Here is how I searched 9 films that contain lead for an ionisation energy of 6.9 eV, within 0.1 eV. The runs used PBEsol in the unnamed code, one candidate at a time. These are the mean nearest-neighbour distances from earlier calculations, one per candidate.

| candidate | crystal structure | film | mean nearest-neighbour distance (Å) |
|---|---|---|---|
| SrPbF4(110) | – | 8 Å, Pb at the surface | 2.40 |
| MoPbO4(001) | I4_1/a | 12.0 Å | 1.89 |
| Pb4TeSe2S(110) | P4mm | 9.2 Å | 2.87 |
| Ge3Pb(11-20) | P3m1 | 4.2 Å | 2.54 |
| SnPb2Se3(100) | Immm | 4.3 Å | 2.77 |
| SnPb4Se5(110) | I4/mmm | 12.1 Å | 2.83 |
| PbSnS2(10-10) | R-3m | 4.8 Å | 2.61 |
| Pb2TeSe(001) | C2/m | 7.3 Å | 2.94 |
| Pb3TeSeS(11-20) | P3m1 | 10.9 Å | 2.81 |

Earlier results for films that contain lead show that those with a larger mean nearest-neighbour distance mostly have a lower ionisation energy. I used that to pick the next candidate.

1. First up was SrPbF4(110). The result was 6.2 eV.
2. The result was below the target. So I went to a smaller mean nearest-neighbour distance and chose MoPbO4(001) (1.89 Å). That gave 7.0 eV.

That matches 6.9 eV within the tolerance. This is the one. It took two runs.